The aim is to find the share of Se replaced by Te at which the volume per atom of Sn4Se3S5 (R3m) reaches 26.96 Å³, within 0.20 Å³. Calculations with PET-OMat-S in UPET are used to answer this. Calculations are available only at the settings 0, 33.3, 66.7 and 100 %.

The first run, at 33.3 %, gives 26.48 Å³. This is too low. A single run does not show which way the setting should move, so a second run is made at 100 %. It gives 28.27 Å³. The last two results, joined by a straight line, point to about 51 %. Since the nearest available setting is 66.7 %, the next run is made there. It gives 27.41 Å³. Although the target of 26.96 Å³ lies between the results for 33.3 % and 66.7 %, which are adjacent settings, neither result is within the tolerance. Of the two, 66.7 % comes closest, giving 27.41 Å³. Interpolating linearly between them, the target would be reached at about 51 %.